The aim here is to identify, among 11 crystals that contain chromium, a crystal whose Debye temperature equals 715.8 K within 20.0 K. Candidates are calculated one after another with PET-OMat-S in UPET 0.3.1.

For each candidate, the mean atomic mass is already available and is listed below.

```
candidate          mean atomic mass (u)
TiNb2CrN4 (P2/m)                   42.7
CrCuTe2 (P4/mmm)                   92.7
Cr2CdSe4 (spinel)                  76.0
Cr2W3MoN6 (R3)                     69.6
Nb4CrN5 (C2/m)                     49.4
CrW3Mo2N6 (R3)                     73.3
CrAu7 (Fm-3m)                     178.8
HfTi3CrN5 (I4mm)                   44.4
V3CrO8 (C2/m)                      27.7
CrCo3 (R-3m)                       57.2
TiCr3N4 (Pm-3m)                    32.5
```

Among crystals that contain chromium, a higher mean atomic mass has in earlier results mostly gone together with a lower Debye temperature. The search draws on this tendency.

For TiNb2CrN4, the first candidate, the calculation yields 580.4 K.

The result lies below the target. A candidate with a lower mean atomic mass is therefore selected, namely V3CrO8, at 27.7 u, and its calculation yields 733.9 K.

With this value, the crystal meets the target of 715.8 K and the search is complete after two runs.